At what strain along [11-20] under uniaxial stress does the transverse strain of In2Se3 (P6_1) reach 0.42 %, within 0.07 %? Calculations with PBEsol in VASP answer the question. The calculations could be run only at -2.4, -1.2, +1.2 and +2.4 %.

The first run, at +1.2 %, gives -0.32 %. So far the value is too low. Physics tells us that a crystal that is stretched in one direction usually shrinks across it. That points the search toward -1.2 %. The run there gives 0.39 %. At -1.2 %, the result is 0.39 %. That meets the target of 0.42 %. The search took two runs.